Tuning the work function of YCl (single layer) through the share of Cl replaced by I

The question was what share of Cl replaced by I brings the work function of YCl (single layer) to 4.25 eV, give or take 0.03 eV. I searched for the answer with PBEsol in GPAW with local orbitals. All structures had been relaxed with r2SCAN first, and I used them as they were. Any run I do has to be at one of 0, 33.3, 66.7 and 100 %, as no other settings are possible.

I began with 66.7 %, which gave 4.33 eV.

Since the value was too high and one run says nothing about the direction, I checked 100 % too and found 4.26 eV. That does it: 100 %, with a value of 4.26 eV, found in two runs.